At which biaxial strain in the (010) plane the density of Zr3Hf3C2N2 (Pm) reaches 10.06 g/cm³, within 0.02 g/cm³, is determined below by a series of PET-OMAD-S calculations in UPET. The available runs are restricted to the settings -0.8, 0, +0.8 and +1.6 %.

A first calculation at 0 % gives 9.93 g/cm³.

It is known that stretching a crystal usually lowers its density. With the present value too low, the appropriate next setting is −0.8 %, and it gives 10.06 g/cm³.

With this result the target of 10.06 g/cm³ is met within the tolerance, and the search ends.